We looked for the biaxial strain in the (0001) plane at which the mean nearest-neighbour distance of Al2GaAs2P (P3m1) comes to 2.438 Å, give or take 0.001 Å. All runs were done with PBE in VASP. The available runs cover 0, +0.75, +1.5 and +2.25 %, and nothing in between or beyond.

The first run, at 0 %, gives 2.429 Å. So far the result is too low. We know that stretching a crystal usually moves its atoms apart, so the search moves to +1.5 %. That run gives 2.445 Å. A linear estimate from the last two runs points to about +0.84 %. We use +0.75 %, the closest setting available, and get 2.438 Å. That is within the tolerance, so the search stops here.

Below is every run from this entry, sorted by when it was made.

| strain (%) | mean nearest-neighbour distance (Å) |
|---|---|
| 0 | 2.429 |
| 1.5 | 2.445 |
| 0.75 | 2.438 |